# Tuning the maximum zone-centre phonon frequency without LO shift of SiGe (P-6m2) through the strain along [11-20] under uniaxial stress

I looked for the strain along [11-20] under uniaxial stress at which SiGe (P-6m2) has a maximum zone-centre phonon frequency without LO shift of 518 cm⁻¹, within 1 cm⁻¹. The runs used Tersoff in LAMMPS. We can only run it at -1.6, -0.8, 0, +0.8 and +1.6 %.

First I tried 0 %. The result was 507 cm⁻¹. The value was too low. With one point I didn't know the direction, so I tried -1.6 %. That gave 518 cm⁻¹. This lies within the tolerance of the target. The search took two runs.